The target is a mean nearest-neighbour distance of 1.4176 Å for BN (P6_3/mmc), with a tolerance of 0.0020 Å. The setting varied is the strain along [1-100] under uniaxial stress. Each run uses optB88-vdW in VASP. Calculations could be carried out at -3, -1.5, 0, +1.5 and +3 % and at no other settings.

The starting point is 0 %. It gives 1.4488 Å. The result so far is too high. It is known that stretching a crystal usually moves its atoms apart. The next run therefore uses -3 %. It gives 1.4179 Å. The tolerance is met, and the search stops after two runs.